Target basal-plane lattice thermal conductivity at 300 K among crystals of space group P-3m1

Among 8 crystals of space group P-3m1, one with a basal-plane lattice thermal conductivity at 300 K of 10 W/(m K), within 1 W/(m K), is sought. Candidates are calculated one at a time with PET-OMAD-S+D3(BJ) in UPET 0.3.1.

Already known for all candidates is the mean atomic mass:

| candidate | mean atomic mass (u) |
|---|---|
| AlIn2N3 | 50 |
| La2SO2 | 68 |
| Sc2Al3InN6 | 31 |
| CaMg2Sb2 | 66 |
| BaMg2Sb2 | 86 |
| Sc2Ga3InN6 | 41 |
| CaZn2As2 | 64 |
| Y3Sc2InN6 | 46 |

Earlier results for crystals of space group P-3m1 show that a higher mean atomic mass mostly goes with a lower basal-plane lattice thermal conductivity at 300 K. This guides the choice among the candidates. The first candidate is BaMg2Sb2, with a basal-plane lattice thermal conductivity at 300 K of 6 W/(m K). Since the value is too low, the search moves to a lower mean atomic mass: La2SO2 (68 u), giving 10 W/(m K). With the result inside the tolerance of the target, this crystal is the one sought. The search took two runs.